Finding the biaxial strain in the (001) plane that gives Si6GeC (Pm) the wanted density of states near the Fermi level

My target is a density of states near the Fermi level of 0.10 states/eV per atom for Si6GeC (Pm), with a tolerance of 0.01 states/eV per atom. I vary the biaxial strain in the (001) plane and calculate each setting with revPBE in VASP. All structures were relaxed beforehand with PBE, and I kept them fixed for the calculations reported here. I can only run calculations at the following settings: -4.5, -3, -1.5 and 0 %.

At 0 % I get 0.08 states/eV per atom. First run: extreme setting, value too low. Remaining settings lie on one side. Run at -3 % gives 0.15 states/eV per atom.

A straight line through the last two runs reaches the target at about -0.9 %. The nearest available setting is -1.5 %, which gives 0.11 states/eV per atom. With that, the target of 0.10 states/eV per atom is met within the tolerance, after three runs in total.